### A search among crystals of space group R-3m for a crystal with a given volume per atom

The task is to find, among 13 crystals of space group R-3m, a crystal with a volume per atom of 9.591 Å³ to within 1.000 Å³. Each candidate is calculated in turn with PBE in the unnamed code.

The mean atomic mass is already known for every candidate and is listed in the table below.

```
candidate  mean atomic mass (u)
NaI                          75
Sb2Br3                       97
Cu2H                         43
MgW                         104
InH                          58
TaCuP2                       77
YSe2                         82
AgPd2                       107
W                           184
B2O                          13
Al2Ga3N5                     33
Ga3O4                        39
BiO5                         48
```

Earlier results for crystals of space group R-3m show that those with a higher mean atomic mass mostly have a larger volume per atom, and this guided the choice of candidates. We begin with Ga3O4, which gives 12.917 Å³. With the result too high, the search moves to Al2Ga3N5, whose mean atomic mass of 33 u is lower, and obtains 9.199 Å³. Since this result lies within the tolerance, the crystal is the one sought, and no further candidates were needed.